The biaxial strain in the (0001) plane is sought at which VW2N3 (R32) has a density of 13.175 g/cm³, to within 0.040 g/cm³. The density is calculated with PET-OMat-S using UPET. Calculations are available only at the following settings: -2.4, -1.2, 0, +1.2 and +2.4 %.

At 0 %, the first run yields 12.983 g/cm³.

It is known that stretching a crystal usually lowers its density. As the value was too low, the search moved to -1.2 %, and the result was 13.203 g/cm³.

This is within the tolerance, and the search was stopped after two runs.

An interpolation between runs places exactly 13.175 g/cm³ at about -1.05 %.